In this exercise we search among 8 films with (100) faces for one whose ionisation energy is 7.2 eV within 0.1 eV. Each candidate is calculated in turn with r2SCAN in VASP.

The table below lists, for each candidate, the mean nearest-neighbour distance obtained in earlier calculations.

```
candidate        crystal structure    film  mean nearest-neighbour distance (Å)
HfSiSe(100)                 P4/nmm   7.2 Å                               2.5989
BaMgSi(100)                 P4/nmm   9.2 Å                               2.9118
In3As2P(100)                  Imm2   8.5 Å                               2.5657
Cs2S3(100)                  Cmc2_1  15.1 Å                               2.6258
Sn4PbTe4Se(100)             I4/mmm   4.4 Å                               2.9311
Al2O3(100)                    C2/m  11.6 Å                               1.7833
Sc2GeTe4(100)                I-4m2   8.7 Å                               2.8004
Cd5TeSe2S2(100)              I-4m2   4.3 Å                               2.5476
```

For films with (100) faces, earlier results indicate that mean nearest-neighbour distance and ionisation energy mostly run against each other. A larger mean nearest-neighbour distance tends to mean a smaller value of ionisation energy, and we let this steer the search. The first candidate is Cs2S3(100), and its ionisation energy comes out as 4.3 eV. That falls short, so we pick a candidate with a smaller mean nearest-neighbour distance, namely Al2O3(100) (1.7833 Å), which yields 7.2 eV. This is the crystal we were looking for, and it took two runs to find it.